At which biaxial strain in the (001) plane does the strain normal to the plane of Cr2Tl (I4/mmm) come to 5.3 %, within 0.5 %? Calculations with PBE in CP2K are used to answer this. Runs are possible at -3, -1.5, +1.5 and +3 % only, so the answer has to be one of these settings.

The first run, at -1.5 %, gives 2.7 %.
It is known that a crystal that is stretched in a plane usually gets thinner across it. With the current value too low, this points to -3 %, and the result there is 5.5 %.
This is within the tolerance, and the search ends after two runs.